Problem: at which pressure does the minimum direct gap of GeO (Cmc2_1) reach 2.15 eV, within 0.01 eV? Calculations with PBE in Quantum ESPRESSO 7.5 answer this. The geometries come from an earlier relaxation with rev-vdW-DF2. The set of settings for which results can be obtained is limited to 0, 1, 2 and 4 GPa.

Starting at 0 GPa gives 2.25 eV. The first run lies at a limit of the range, and its result is too high. Only one direction is left. The run at 2 GPa gives 2.08 eV.

A line through the last two points meets the target at about 1.2 GPa. The run at 1 GPa, the nearest setting, yields 2.14 eV. The deviation from the target 2.15 eV is within the tolerance. The search ends here.

The runs described above are listed below in the order in which they were made.

| pressure (GPa) | minimum direct gap (eV) |
|---|---|
| 0 | 2.25 |
| 2 | 2.08 |
| 1 | 2.14 |